The workflow varies the pressure for Ge (diamond). It stops when the calculated change in volume per atom is within 0.30 % of −5.47 %. All runs use PBEsol in VASP 6.6.1. Calculations are restricted to the settings 1.5, 3, 4.5 and 6 GPa.

A first calculation is made at 1.5 GPa. It returns −2.13 %.

The first run used the setting at one end of the range, and its value is too high. Only settings on one side of it remain. The next run uses 4.5 GPa. It gives −5.64 %.

The result matches the target of −5.47 % within the tolerance. No further runs are needed.

Interpolation gives about 4.35 GPa as the setting for exactly −5.47 %.